## Searching crystals of space group P-3m1 for a target volume per atom

This search looks for a volume per atom of 14.54 Å³, within 0.10 Å³, among 11 crystals of space group P-3m1, calculating one candidate at a time with PBE+U in VASP. The table lists the known mean atomic mass of each candidate.

| candidate | mean atomic mass (u) |
|---|---|
| CoCu2F6 | 33.33 |
| CoCu2O2F | 39.50 |
| Sr3Nb2CrO9 | 42.98 |
| Ba3Nb2MnO9 | 53.12 |
| Sr3Nb2VO9 | 42.91 |
| Sr5V3Cr2O15 | 37.40 |
| ScAlCu2O4 | 32.88 |
| FeHg2F6 | 63.45 |
| Ba2VInO6 | 53.64 |
| K4V5O12 | 28.72 |
| Li6TiMn2F18 | 20.05 |

Among crystals of space group P-3m1, earlier results link a higher mean atomic mass to a larger volume per atom in most cases. The search uses this. For FeHg2F6, the first candidate, the volume per atom comes out as 16.63 Å³. Above the target. Next is Ba3Nb2MnO9, whose mean atomic mass is lower at 53.12 u, giving 14.54 Å³. This crystal fits the target, and no further candidates are needed.